This memo tracks a search through 10 crystals with the rock-salt structure for a maximum zone-centre phonon frequency without LO shift of 239 cm⁻¹, within 20 cm⁻¹. Each candidate is run separately with WC in GPAW. For each candidate, the volume per atom from earlier calculations is listed below.

| candidate | volume per atom (Å³) |
|---|---|
| NbN | 10.49 |
| ScN | 11.14 |
| NbP | 15.92 |
| PbS | 25.62 |
| CoH | 6.16 |
| CeO | 14.96 |
| LiH | 8.12 |
| VH | 7.50 |
| LaS | 24.57 |
| HfN | 11.48 |

Among crystals with the rock-salt structure, those with a larger volume per atom mostly have a lower maximum zone-centre phonon frequency without LO shift, judging by earlier results. That shapes which candidate we try.

For the first candidate, VH, the maximum zone-centre phonon frequency without LO shift is 1029 cm⁻¹. Above target, so on to PbS, where the volume per atom is larger (25.62 Å³). It gives 72 cm⁻¹. From the last two runs, a linear estimate suggests a volume per atom near 22.46 Å³. LaS is closest among the rest at 24.57 Å³, and it comes out at 267 cm⁻¹. No hit this time. With a target of 239 cm⁻¹ and the rule we searched by, the volume per atom we need lies between 24.57 Å³ and 25.62 Å³, and none of the untried candidates falls inside it. This is after three runs. The closest value on record is LaS's, 267 cm⁻¹.